The aim is to identify which of 13 crystals that contain selenium has a band gap of 0.7 eV within 0.1 eV. Candidates are calculated one after another with SCAN in VASP. The geometries are those obtained from an earlier relaxation with PBE. Before the search, the mean atomic mass of each candidate is already available, as shown in the following table.

```
candidate              mean atomic mass (u)
Cd4TeSe3 (P-43m)                        102
BeCd2Se2S (Imm2)                         71
CdPbSe2 (P4/mmm)                        119
Pb2SeS (R-3m)                           131
Cd3PbSe4 (Pm-3m)                        108
KSbSe2 (P2/c)                            80
Cr2TeSe (P-3m1)                          78
In8Te6SeS (Cmm2)                        112
MnSe (I-4m2)                             67
CsAlTeSe (Fmmm)                          92
Sn2Pb2TeSe2S (P4/mmm)                   121
Zn2Cd3HgSe6 (P3m1)                       95
Mg6Te2SeS3 (P31m)                        48
```

The choice of candidates is guided by earlier results for crystals that contain selenium, in which a higher mean atomic mass mostly goes with a smaller band gap.

The search starts with CsAlTeSe, which gives 2.5 eV. A higher mean atomic mass is sought in the next candidate because the last result lies above the target. This leads to Pb2SeS, with 131 u, which gives 0.7 eV. The target is thereby met within the tolerance, and this crystal is taken as the one looked for.